Among 14 crystals of space group P-3m1, we look for a density of 5.679 g/cm³ with a tolerance of 0.200 g/cm³. The density of each candidate is calculated with PBEsol in SIESTA, one at a time.

For every candidate, the mean atomic mass is already known. It is listed in the table below.

```json
[
  {"candidate": "Pb3Te2Se", "mean atomic mass (u)": 159.30},
  {"candidate": "Mg2PbS3", "mean atomic mass (u)": 58.66},
  {"candidate": "AlCo2Si2", "mean atomic mass (u)": 40.20},
  {"candidate": "Al2InNi3", "mean atomic mass (u)": 57.48},
  {"candidate": "TiNbAlC", "mean atomic mass (u)": 44.94},
  {"candidate": "CoNiTe2", "mean atomic mass (u)": 93.21},
  {"candidate": "In4Au3Sn2", "mean atomic mass (u)": 143.07},
  {"candidate": "Y2O3", "mean atomic mass (u)": 45.16},
  {"candidate": "Lu2Ge2O5", "mean atomic mass (u)": 63.91},
  {"candidate": "BaCd2As2", "mean atomic mass (u)": 102.40},
  {"candidate": "Ca3Cd2Hg", "mean atomic mass (u)": 90.94},
  {"candidate": "Zr3HfW2N6", "mean atomic mass (u)": 75.32},
  {"candidate": "CdSn2Te3", "mean atomic mass (u)": 122.10},
  {"candidate": "CaHg2Bi2", "mean atomic mass (u)": 171.84}
]
```

For crystals of space group P-3m1, earlier results give a useful rule: when the mean atomic mass is higher, the density is mostly higher too. The choice below follows this rule.

First, Ca3Cd2Hg is calculated. The result is a density of 5.957 g/cm³. This is too high, so the next candidate should have a lower mean atomic mass. We take Zr3HfW2N6, whose mean atomic mass is 75.32 u. It gives 11.077 g/cm³. The result for Zr3HfW2N6 moved away from the target, against the rule of thumb. So the mean atomic mass does not decide everything. The search continues. To lower the result, we choose a lower mean atomic mass. The candidate AlCo2Si2 (40.20 u) gives 5.492 g/cm³. So the answer is AlCo2Si2, with 5.492 g/cm³, found after three runs.